Which of the crystals of space group R-3m that contain silicon has the target density of states near the Fermi level?

Which of 9 crystals of space group R-3m that contain silicon has a density of states near the Fermi level of 0.541 states/eV per atom, within 0.020 states/eV per atom? We calculate the density of states near the Fermi level one candidate at a time with LAK in VASP. We already have the mean nearest-neighbour distance for all candidates from earlier calculations. Here they are:

\begin{tabular}{lr}
\hline
candidate & mean nearest-neighbour distance (Å) \\
\hline
HfTaSi2 & 2.6144 \\
Hf2SiC & 2.4201 \\
Ta2SiC & 2.3345 \\
CaSi2 & 2.6093 \\
TiTaSi2 & 2.5615 \\
TiVSi2 & 2.4814 \\
Nb2SiC & 2.3571 \\
SiSn & 2.5906 \\
TiNbSi2 & 2.5621 \\
\hline
\end{tabular}

Past results for crystals of space group R-3m that contain silicon point the way: a larger mean nearest-neighbour distance has mostly come with a lower density of states near the Fermi level, and the choice follows from that.

1. The search begins with TiVSi2. Its density of states near the Fermi level is 0.679 states/eV per atom.
2. The result is too high, so the next mean nearest-neighbour distance should be larger. TiTaSi2 has 2.5615 Å. It gives 0.528 states/eV per atom.

This crystal meets the requirement, which finishes the search after two runs.